In this exercise we ask at which share of In replaced by Al the mean nearest-neighbour distance of GaIn2As3 (Imm2) reaches 2.4775 Å, within 0.0030 Å. We answer the question with PBEsol calculations in the unnamed code. Keep in mind that runs are available only at 0, 25, 50, 75 and 100 %, so the answer has to be one of these values.

We begin with a run at 100 %, which gives 2.4540 Å. Run one took an extreme setting and fell short. Settings on one side are all that is left. Trying 50 % gives 2.4775 Å. This result is within the tolerance, which completes the search.